Search among crystals that contain scandium for a crystal with a given band gap

I want to find, among 12 crystals that contain scandium, one with a band gap of 4.4 eV, within 0.1 eV. I compute the candidates one after another with SCAN in VASP 6.6.1. For the structures, I used those obtained earlier by relaxation with PBE.

The mean atomic mass is already known for each candidate:

| candidate | mean atomic mass (u) |
|---|---|
| ScAuGe (P4_222) | 104.85 |
| Sc2GeTe4 (I-4m2) | 96.13 |
| Sc3GaN4 (Cm) | 32.58 |
| ScFePd (Imma) | 69.07 |
| Sc2Al3GaN6 (P4mm) | 27.05 |
| Sc2CdO4 (spinel) | 38.05 |
| Y3Sc2GaN6 (P4mm) | 42.53 |
| ScTaAl2Si2 (C2) | 56.01 |
| YSc6InN8 (C2/m) | 36.59 |
| ScAlN2O8 (C2) | 19.00 |
| LaYSc2O6 (Pm) | 41.37 |
| ScInO3 (R3m) | 41.55 |

In earlier results for crystals that contain scandium, the ones with a higher mean atomic mass have mostly shown a smaller band gap. This guides which candidate I try next. I start with ScFePd. Its band gap comes out as 0.0 eV. The last value is too low. I continue with ScAlN2O8, whose mean atomic mass of 19.00 u is lower, and get 4.4 eV. The result is close enough to 4.4 eV, so this crystal is my answer.